This part asks at which biaxial strain in the (001) plane the strain normal to the plane of Nb3Rh (Pm-3n) comes to 1.001 %, with a tolerance of 0.090 %. To answer this, calculations were run with PBEsol in VASP. Only a fixed set of settings is available for the runs, namely -1.6, -0.8, +0.8 and +1.6 %.

The search starts at +1.6 %, where the result is −0.901 %. Because a crystal that is stretched in a plane usually gets thinner across it, and the value at this point is too low, it makes sense to move to −0.8 %. This run gave 0.480 %. From the last two runs, a straight line would reach the target near −1.71 %. Since the nearest available setting is −1.6 %, the next run uses it and gives 0.978 %. This meets the target of 1.001 % within the tolerance, and the search ends.